Ca2CuSbO4 (P4/mmm): volume per atom against pressure

We look for the pressure at which Ca2CuSbO4 (P4/mmm) has a volume per atom of 11.784 Å³. A deviation of up to 0.100 Å³ is accepted. Each run is a PBE calculation with VASP. Only the settings 0, 5, 10, 15 and 20 GPa are available for runs.

We start at 0 GPa. The result is 13.991 Å³.

The last result is too high. The relevant physics is that pressure lowers the volume per atom. 10 GPa lies on the side this suggests. Its result is 12.663 Å³.

A straight line through the last two points hits the target near 16.6 GPa. Running at 15 GPa, the closest setting, gives 12.197 Å³.

From a linear estimate, the target lies at about 19.4 GPa. We pick 20 GPa, the nearest available setting, and get 11.810 Å³.

The result falls within the tolerance. The search is done, with four runs in total.

The table below lists every run described above, in the order it was made.

| pressure (GPa) | volume per atom (Å³) |
|---|---|
| 0 | 13.991 |
| 10 | 12.663 |
| 15 | 12.197 |
| 20 | 11.810 |